We looked for a crystal among 13 crystals that contain tantalum whose density of states near the Fermi level is 0.852 states/eV per atom, with a tolerance of 0.020 states/eV per atom. Each candidate was calculated in turn with PBEsol in FLEUR MaX-R8.1. The geometries were relaxed first, using r2SCAN, and then kept fixed for these calculations.

For every candidate the mean atomic mass is already known, and we list it here.

<table>
<tr><th>candidate</th><th>mean atomic mass (u)</th></tr>
<tr><td>TaNbP2 (P4/mmm)</td><td>84</td></tr>
<tr><td>Ta2Ru (I4/mmm)</td><td>154</td></tr>
<tr><td>Ta2VC3 (P-3m1)</td><td>75</td></tr>
<tr><td>TaSi2 (P6_422)</td><td>79</td></tr>
<tr><td>Ta2Al3Co (R-3m)</td><td>84</td></tr>
<tr><td>ZrTaMoSi6 (P2)</td><td>60</td></tr>
<tr><td>TiTaVN3 (Imm2)</td><td>54</td></tr>
<tr><td>TaCo3Ru3Mo (P4mm)</td><td>95</td></tr>
<tr><td>Ta2NbC3 (P-3m1)</td><td>82</td></tr>
<tr><td>Ta2AlC (P6_3/mmc)</td><td>100</td></tr>
<tr><td>Ta3Cu4 (I4/mmm)</td><td>114</td></tr>
<tr><td>TiTaSi (P-62m)</td><td>86</td></tr>
<tr><td>Ta2VWN4 (P3m1)</td><td>82</td></tr>
</table>

To pick candidates, we used a trend from earlier results for crystals that contain tantalum. There, a higher mean atomic mass mostly comes with a higher density of states near the Fermi level.

We started with TiTaVN3, which gives 0.564 states/eV per atom.

This is too low, so next we tried a crystal with a higher mean atomic mass: TiTaSi, whose mean atomic mass is 86 u. It gives 0.818 states/eV per atom.

A straight line through the last two results puts the target at a mean atomic mass of about 90 u. Of the candidates left, TaCo3Ru3Mo comes nearest (95 u), and it gives 0.893 states/eV per atom.

In the end the search came up empty. To hit 0.852 states/eV per atom, we would need a crystal whose mean atomic mass is between 86 u and 95 u, going by the trend in our results and the rule we followed. There is no untried candidate in that range, so we stopped after three runs. The closest value we saw was 0.818 states/eV per atom, for TiTaSi.